At what biaxial strain in the (110) plane does the mean nearest-neighbour distance of Pb5Te2SeS2 (I4mm) come to 2.9196 Å, within 0.0005 Å? Calculations with PBEsol in VASP answer this. Values exist only at 0, +0.8, +1.6 and +2.4 %, with no intermediate settings.

A first calculation at 0 % yields 2.9294 Å. Since the result at the extreme setting was already too high, the search continues on the one remaining side with +1.6 %, which gives 2.9238 Å. A straight line through the last two runs reaches the target at about +2.80 %, and the nearest available setting, +2.4 %, gives 2.9193 Å. This is within the tolerance of the target, and the search ends.